Which strain along [110] under uniaxial stress gives ZrO2 (P4_2/nmc) a band gap of 4.548 eV, allowing 0.020 eV? The answer comes from calculations with r2SCAN, run in Quantum ESPRESSO 7.5. Before these calculations, all structures were relaxed with a different method, PBEsol. Runs can only be done at 0, +1.2, +2.4 and +3.6 %. Nothing in between is available.

The first run, at 0 %, gives 4.664 eV. With the first run at an extreme setting giving too high a value, there was only one way to go, and +2.4 % was run next, giving 4.423 eV. A straight line through the last two runs reaches the target at about +1.2 %. The nearest available setting is +1.2 %, which gives 4.550 eV. This lies within the tolerance, and the search ends.